Share of As replaced by P as a handle on the Young's modulus of Al2In3As5 (Imm2)

At which share of As replaced by P does the Young's modulus of Al2In3As5 (Imm2) come to 76.4 GPa, within 1.0 GPa? Calculations with SevenNet-0 in SevenNet 0.13.0 answer this. For this exercise, the available settings are limited to 0, 20, 60, 80 and 100 %.

At 100 %, the first run gives 78.4 GPa.
Since the starting setting was an extreme one and its result came out too high, the search can only move in one direction. Trying 60 % gives 70.9 GPa.
From a linear estimate based on the last two runs, the target lies near 89 %. The closest setting we can use is 80 %, giving 75.9 GPa.
With this, the result is within the tolerance and we stop after three runs.